One at a time, 8 sheets that contain magnesium are examined with PET-MAD-S 1.6+D3(BJ) in UPET to find a crystal whose energy above the bulk comes to 0.18 J/m², within 0.01 J/m². The table below lists the candidates together with their mean nearest-neighbour distance, as obtained in earlier calculations.

\begin{tabular}{lrr}
\hline
candidate & form & mean nearest-neighbour distance (Å) \\
\hline
MgCl2 & single layer & 2.502 \\
MgZnCl4 & 2 layers & 2.470 \\
Mg2SnBr6 & single layer & 2.712 \\
MgZnI4 & 2 layers & 2.860 \\
MgPb3I8 & single layer & 3.110 \\
MgAu2SiS4 & 2 layers & 2.225 \\
MgSbSe3 & 2 layers & 2.543 \\
MgZnBr4 & 2 layers & 2.628 \\
\hline
\end{tabular}

The choice of candidates is guided by a trend seen in earlier results for sheets that contain magnesium, in which a larger mean nearest-neighbour distance is mostly accompanied by a lower energy above the bulk.

The first candidate is MgAu2SiS4, whose energy above the bulk comes out as 0.42 J/m².

With the value above the target, MgZnI4 is chosen for its larger mean nearest-neighbour distance of 2.860 Å. Its result is 0.23 J/m².

The target should lie near a mean nearest-neighbour distance of 3.027 Å, by a straight line through the last two results. MgPb3I8 has 3.110 Å, the nearest value left. The calculation gives 0.18 J/m².

That matches the target of 0.18 J/m², so this crystal is the one being looked for.